Take 12 indium-doped crystals. We're looking for a change in volume per atom of 0.84 %, to within 0.10 %. We compute one candidate at a time, with MACE-MPA-0 in MACE.

Earlier calculations gave the distance to the site's neighbours for every candidate. The table lists them.

| candidate | crystal structure | defect | mean distance to neighbours (Å) |
|---|---|---|---|
| GaAlP2 | Pmc2_1 | In-doped, cell of 32 atoms | 2.54 |
| SiPbC2 | P-4m2 | In-doped, cell of 32 atoms | 2.24 |
| HfTi3O8 | C222 | In-doped, cell of 36 atoms | 2.15 |
| AlAgHg2S4 | I-42m | In-doped, cell of 32 atoms | 2.53 |
| MgZn2O3 | Cm | In-doped, cell of 36 atoms | 2.09 |
| HfNbO4 | P-4m2 | In-doped, cell of 24 atoms | 2.34 |
| Cr2CoO4 | spinel | In-doped, cell of 28 atoms | 2.06 |
| GeSn | P3m1 | In-doped, cell of 24 atoms | 2.78 |
| BiVO4 | I4_1/a | In-doped, cell of 24 atoms | 2.36 |
| HfSiO4 | I4_1/amd | In-doped, cell of 36 atoms | 2.28 |
| Ni2SiO4 | spinel | In-doped, cell of 28 atoms | 2.16 |
| AgSn2 | fluorite | In-doped, cell of 24 atoms | 2.95 |

Here is a useful trend. Among indium-doped crystals, when the distance to the site's neighbours is larger, the change in volume per atom is mostly smaller. Earlier results show this. We follow it.

Start with In-doped Cr2CoO4. It comes out at 2.07 %.

Too high. So next we want a larger distance to the site's neighbours. That's In-doped SiPbC2, at 2.24 Å. It gives 2.32 %.

The rule of thumb didn't hold for In-doped SiPbC2. Its result is further from the target. The distance to the site's neighbours alone doesn't decide it. We carry on. Since the value lies above the target, the search moves to a larger distance to the site's neighbours and takes In-doped AlAgHg2S4 (2.53 Å), which yields 0.13 %.

A linear estimate from the last two results says: distance to the site's neighbours near 2.44 Å. The nearest candidate left is In-doped BiVO4, with 2.36 Å. Result: -3.26 %.

With In-doped BiVO4 we drifted away from the target. So there's more to it than the distance to the site's neighbours. Let's continue. Since the value is too low, In-doped HfSiO4 follows. Its distance to the site's neighbours of 2.28 Å is smaller. The calculation gives 0.80 %.

So this is the crystal we were looking for.